Which of 8 crystals of space group P3m1 has a minimum optical phonon frequency of 22.1 cm⁻¹, within 3.0 cm⁻¹? I calculate the minimum optical phonon frequency one candidate at a time with r2SCAN in VASP 6.6.1.

I start from the volumes per atom of the candidates, which earlier calculations provide:

| candidate | volume per atom (Å³) |
|---|---|
| Ga4SbAs2P | 23.6 |
| Cd2HgSeS2 | 26.8 |
| Ga3AlN4 | 11.2 |
| HfTaC | 14.9 |
| AlIn3As3P | 26.3 |
| Al4SbAs2P | 23.8 |
| AlInAs2 | 25.5 |
| Ge3C | 17.2 |

For crystals of space group P3m1, earlier results show volume per atom and minimum optical phonon frequency mostly moving in opposite directions: a larger volume per atom usually means a lower minimum optical phonon frequency. I pick candidates accordingly.

First, HfTaC: 109.8 cm⁻¹. Above the target, so the next candidate should have a larger volume per atom. Cd2HgSeS2, at 26.8 Å³, gives 22.9 cm⁻¹. It matches the target of 22.1 cm⁻¹, and I stop after two runs.